Which of 10 crystals of three elements has a formation energy of -2.3137 eV/atom, within 0.0800 eV/atom? The formation energy was calculated with r2SCAN in VASP 6.6.1, one candidate at a time.

Previous calculations already provide the mean nearest-neighbour distance for all candidates. They are collected in the table.

| candidate | mean nearest-neighbour distance (Å) |
|---|---|
| InAuO2 (R-3m) | 2.0851 |
| AgPO3 (R-3) | 1.8335 |
| SiSn3O8 (R-3) | 1.9020 |
| NaMgSb (P4/nmm) | 2.9894 |
| Ga3As2P (I-4m2) | 2.4131 |
| RhSbSe (P2_13) | 2.5786 |
| ZrTi3N4 (C2/m) | 2.1120 |
| ZnAgN (half-Heusler) | 2.3536 |
| Be3CdO4 (I-42m) | 1.7402 |
| NbCo6Mo (P4/mmm) | 2.5051 |

Within crystals of three elements, the mean nearest-neighbour distance and the formation energy have mostly risen together in earlier results: a larger mean nearest-neighbour distance, a higher formation energy. That helps decide where to look.

1. First in line is ZrTi3N4. Its formation energy is -1.9397 eV/atom.
2. That is too high, so a crystal with a smaller mean nearest-neighbour distance comes next: SiSn3O8, with a mean nearest-neighbour distance of 1.9020 Å. It gives -1.9674 eV/atom.
3. Since the value is too high, the next candidate should have a smaller mean nearest-neighbour distance. That is Be3CdO4, at 1.7402 Å, and it yields -2.3337 eV/atom.

This crystal meets the target of -2.3137 eV/atom and is the one we wanted. The search took three runs.